For ZrC (rock salt), we looked for the share of Zr replaced by Ta at which the entropy at 298 K was 17.54 J/(K·mol of atoms), give or take 0.10 J/(K·mol of atoms). We ran PET-OMAD-S in UPET 0.3.1 at one setting after another. We restricted ourselves to 0, 25, 50, 75 and 100 %, because no calculations could be carried out at any other setting.

At 0 %, the first calculation gave 17.23 J/(K·mol of atoms). We had started at one end of the range, and the result there was already too low. Because no setting lay further out on that side, the search could only continue in the other direction. The next run used 50 % and returned 18.52 J/(K·mol of atoms). The runs at 0 % and 50 % bracketed the target. We picked 25 % between them and got 17.51 J/(K·mol of atoms). That result fell within the tolerance of the target, and we ended the search after three runs.